Screening of yttrium vacancies for a target defect formation energy

Among 13 yttrium vacancies, a crystal with a defect formation energy of 4.405 eV, within 0.300 eV, is sought. Candidates are calculated one after the other with PET-OMAD-S in UPET.

The outward shift of the neighbours of each candidate, as known from earlier calculations, is listed in the following table.

| candidate | crystal structure | defect | mean outward shift of neighbours (Å) |
|---|---|---|---|
| Y2Sc3N5 | R-3m | Y vacancy, cell of 39 atoms | 0.131 |
| Y8SbAs3Te4 | R-3m | Y vacancy (next to 3 As and 3 Te), cell of 31 atoms | -0.009 |
| LaYB4C4 | P4/m | Y vacancy, cell of 39 atoms | 0.025 |
| YIn3 | Cu3Au type | Y vacancy, cell of 31 atoms | -0.092 |
| YIn3N4 | Pm-3m | Y vacancy, cell of 31 atoms | 0.059 |
| YSb | rock salt | Y vacancy, cell of 31 atoms | -0.049 |
| CaYPS | Pmmm | Y vacancy, −1.6% biaxial strain in the (100) plane, cell of 31 atoms | 0.069 |
| YAs | rock salt | Y vacancy, cell of 31 atoms | -0.002 |
| Y2Sc2Si3 | P-6m2 | Y vacancy (3-fold site), cell of 27 atoms | -0.321 |
| YAl3 | P6_3/mmc | Y vacancy, cell of 23 atoms | -0.139 |
| YC6 | P6_3/mmc | Y vacancy, cell of 41 atoms | -0.009 |
| Y2Pt2SiTe | R3m | Y vacancy (10-fold site), cell of 23 atoms | -0.261 |
| YB6 | Pm-3m | Y vacancy, cell of 27 atoms | -0.005 |

For yttrium vacancies, it is known from earlier results that a larger outward shift of the neighbours mostly goes with a higher defect formation energy. Candidates are chosen with this in mind. A first calculation was made for the Y vacancy in YAl3, giving 3.058 eV. The value is too low. The search moves to a larger outward shift of the neighbours. For the Y vacancy in YIn3, with -0.092 Å, the result is 0.400 eV. With the Y vacancy in YIn3, the result moved in the wrong direction, contrary to the rule of thumb. The outward shift of the neighbours alone is evidently not decisive, and the search was carried on. Since the result was too low, the Y vacancy in CaYPS was chosen next for its larger outward shift of the neighbours of 0.069 Å. A value of 7.000 eV was obtained. The linear estimate based on the last two results is an outward shift of the neighbours of about 0.006 Å. Since the Y vacancy in YAs, with -0.002 Å, comes nearest among the remaining candidates, it was chosen, and 6.112 eV was found. The last result lies above the target, which points to a crystal with a smaller outward shift of the neighbours. The Y vacancy in YSb, at -0.049 Å, produces 4.478 eV. The target of 4.405 eV is met by this crystal, so the search is ended here.